# Point defects in crystals that contain platinum: looking for a suitable change in volume per atom

Among 13 point defects in crystals that contain platinum, the aim was to find one whose change in volume per atom is 1.6 %, give or take 0.3 %. Each candidate was calculated in turn with r2SCAN+D3(BJ), using VASP 6.6.1.

For each candidate, the distance to the site's neighbours is known from earlier work, and I've listed it below.

```
candidate,crystal structure,defect,mean distance to neighbours (Å)
ZrPt2Se6,P-3m1,"As-doped, cell of 36 atoms",2.511
TiPtTe2Se2,P-3m1,"Bi-doped, cell of 24 atoms",2.944
PtTe2,CdI2 type,"As-doped, cell of 27 atoms",2.572
HfPtTeSe3,Pm,16.7% I,2.847
Zr2Pt3Se7S3,P3m1,4.76% As,2.476
Pt3Se5S,R3,20% Bi,2.725
PtTeS,P-3m1,"Cl-doped, cell of 24 atoms",2.640
Pt3SnSe6S2,P3m1,4.17% Cl,2.561
ZrPtTeSe3,P3m1,"Sb-doped, cell of 24 atoms",2.633
Pt3Te2Se2S2,P3m1,"As-doped, cell of 36 atoms",2.521
PtPBr,P3m1,"O-doped, cell of 27 atoms",2.171
PtS2,CdI2 type,25% V,2.395
PtTeSe,P3m1,"Al-doped, cell of 27 atoms",2.620
```

Past results for point defects in crystals that contain platinum show the distance to the site's neighbours and change in volume per atom rising together for the most part, with a larger distance to the site's neighbours generally meaning a larger change in volume per atom. That shaped the order of the search. First up was Sb-doped ZrPtTeSe3, at -1.4 %. With the result too low, I turned to HfPtTeSe3 with 16.7% I, which has a larger distance to the site's neighbours (2.847 Å), and obtained 4.9 %. Going by a straight line through the last two results, the target should lie at a distance to the site's neighbours near 2.735 Å. I chose Pt3Se5S with 20% Bi (2.725 Å), the closest of those not yet tried, and got 1.6 %. This crystal fits the target, so no further candidates needed checking.